At which pressure does the minimum direct gap of MgCdSn2O4 (Pm) reach 1.18 eV, within 0.01 eV? We answer this with PBE+D3(BJ) calculations in VASP 6.6.1. We can only run the calculation at 0, 4, 8 and 12 GPa. No other settings are available.

Our first calculation is at 12 GPa. It yields 1.07 eV. We started at an extreme setting. The value there is too low. This leaves settings on one side only. Next comes 4 GPa, with a result of 1.12 eV. Still not there. We continue in the same direction to 0 GPa, which gives 1.18 eV. The result lies within the tolerance of the target value. We stop.